Volume per atom of Si7Ge9 (P3m1) and the biaxial strain in the (10-10) plane required for a given value

Which biaxial strain in the (10-10) plane gives Si7Ge9 (P3m1) a volume per atom of 22.483 Å³, to a tolerance of 0.030 Å³? Runs with PBE in VASP settle the question. The available runs are limited to the settings 0, +0.5, +1 and +1.5 %.

A first run at 0 % gives 22.142 Å³. The value so far is too low. Since stretching a crystal usually gives it more volume, the next setting is +1 %, which gives 22.486 Å³. This falls within the tolerance of the target, so the search ends.